The aim is to identify, among 11 crystals with the Heusler structure, one with a maximum atomic spin moment of 4.00 μB within 0.10 μB, and to this end the candidates are calculated one at a time with TPSS in VASP 6.6.1. The table below gives the mean nearest-neighbour distance of the candidates, taken from earlier calculations.

<table>
<tr><th>candidate</th><th>mean nearest-neighbour distance (Å)</th></tr>
<tr><td>MnGaPt2</td><td>2.67</td></tr>
<tr><td>HfVFe2</td><td>2.59</td></tr>
<tr><td>MnAlCo2</td><td>2.44</td></tr>
<tr><td>MnRh2Sn</td><td>2.70</td></tr>
<tr><td>VBeFe2</td><td>2.36</td></tr>
<tr><td>MnAg2Sn</td><td>2.86</td></tr>
<tr><td>MnGaPd2</td><td>2.66</td></tr>
<tr><td>MnGaCo2</td><td>2.45</td></tr>
<tr><td>MnGaNi2</td><td>2.48</td></tr>
<tr><td>MnNi2Sn</td><td>2.59</td></tr>
<tr><td>MnAlNi2</td><td>2.49</td></tr>
</table>

Earlier results for crystals with the Heusler structure show that those with a larger mean nearest-neighbour distance mostly have a larger maximum atomic spin moment, and this trend guides the choice of candidates.

The search begins with MnGaNi2, whose maximum atomic spin moment comes out as 3.40 μB. With the value too low, the next choice is HfVFe2, which has a larger mean nearest-neighbour distance of 2.59 Å and gives 0.87 μB. The outcome for HfVFe2 goes against the rule of thumb, since it lies further from the target, and so the mean nearest-neighbour distance cannot be all that matters. The search carries on. With the value too low, the next choice is MnAg2Sn, which has a larger mean nearest-neighbour distance of 2.86 Å and gives 3.98 μB. With this result, the crystal in question is identified as the one that was sought, after three runs in total.